Using SevenNet 0.13.0 with SevenNet-l3i5+D3(BJ), candidates among 13 crystals of space group Cm are calculated one by one until one has a formation energy of −0.2514 eV/atom, within 0.0600 eV/atom.

The mean atomic mass, already known, is listed for each candidate:

| candidate | mean atomic mass (u) |
|---|---|
| MgZn3O4 | 36 |
| Sc3AlGa2N6 | 32 |
| In6Se5S | 93 |
| MgZn3Se4 | 67 |
| NaLi7O4 | 11 |
| Ga4SbAs3 | 78 |
| Sc2AlGaSe6 | 66 |
| Hf2SnSe4S2 | 95 |
| Al3InSbAs3 | 68 |
| MgZn3S4 | 44 |
| ScAlO3 | 24 |
| AlGa2In3Se4S2 | 74 |
| ZnCd2Sn3O6 | 62 |

Among crystals of space group Cm, a higher mean atomic mass mostly goes with a higher formation energy, according to earlier results. The choice follows this.

First candidate: Sc3AlGa2N6, with a formation energy of −1.3050 eV/atom.

The result is below target. Next comes MgZn3Se4, whose mean atomic mass is higher at 67 u, and it gives −0.7897 eV/atom.

To bring the value up, Ga4SbAs3 is chosen (mean atomic mass 78 u, higher). Result: −0.2266 eV/atom.

That matches. Search done after three runs.